### Finding the pressure that sets the volume per atom of Pd4SiGe (P-6m2)

Here the pressure is varied until the volume per atom of Pd4SiGe (P-6m2) lies within 0.03 Å³ of 14.33 Å³. Every run uses PET-MAD-S 1.6 and the program UPET. The calculations can be carried out only at the following settings: 0, 1.5, 3, 4.5 and 6 GPa.

We begin at 3 GPa and obtain 14.22 Å³.

As the current value is too low and pressure lowers the volume per atom, the search moves to 1.5 GPa. This gives 14.35 Å³.

The value is now close enough to 14.33 Å³, and no further runs are needed.

To hit 14.33 Å³ exactly, interpolation between the runs points to a setting of about 1.73 GPa.